Search over share of Ti replaced by Hf for a target lattice parameter a in Ti3MoN2 (Imm2)

At what share of Ti replaced by Hf does the lattice parameter a of Ti3MoN2 (Imm2) come to 5.9882 Å, within 0.0100 Å? To answer this, we ran calculations with PET-OMAD-S in UPET at a sequence of settings. The calculations could only be carried out at 0, 33.3, 50, 83.3 and 100 %, so the answer has to be read from these settings.

The first run, at 100 %, gave 6.2178 Å. After the first run, made at an extreme of the range, came out too high, the direction of the search was fixed, and the following run at 50 % produced 6.0258 Å. The last two runs, joined by a straight line, point to about 40 %. At 33.3 %, the nearest setting we could use, the calculation gave 5.9944 Å. That is close enough to the target of 5.9882 Å, and no further runs were needed.

The runs discussed in this report are summarised below, arranged in the order in which they were performed.

\begin{tabular}{lr}
\hline
share replaced (\%) & a (Å) \\
\hline
100 & 6.2178 \\
50 & 6.0258 \\
33.3 & 5.9944 \\
\hline
\end{tabular}